At which pressure does the lattice parameter a of WSnO5 (I4mm) reach 5.3453 Å, within 0.0020 Å? Calculations with SevenNet-l3i5 in SevenNet 0.13.0 answer this. Results can be obtained at 0, 3, 6 and 9 GPa only.

A first calculation at 0 GPa yields 5.3779 Å.

So far the value is too high. It is known that pressure usually shortens the lattice parameters. This points to 3 GPa as the next setting. The result is 5.3631 Å.

By a straight line through the last two results, the target lies at about 6.6 GPa. The nearest setting available is 6 GPa. There the result is 5.3531 Å.

A straight line through the last two runs reaches the target near 8.3 GPa. The nearest available setting is 9 GPa, which gives 5.3462 Å.

This is within the tolerance of the target. The search ends with four runs in total.